Setting biaxial strain in the (100) plane to obtain a target mean nearest-neighbour distance for Al2Ga2AsP3 (Pm)

The question was which biaxial strain in the (100) plane gave Al2Ga2AsP3 (Pm) a mean nearest-neighbour distance of 2.4226 Å, within 0.0006 Å. It was answered with calculations using GFN1-xTB in tblite. Calculations could be carried out only at 0, +1.2, +2.4 and +3.6 %.

A first calculation was made at 0 %. The result was 2.4076 Å. Because stretching a crystal usually moves its atoms apart, a result that was too low indicated which side to search next. The workflow ran +2.4 % and obtained 2.4229 Å. This was within the tolerance of the target, and the search ended after two runs. An interpolation between the runs placed the exact value of 2.4226 Å at about +2.35 %.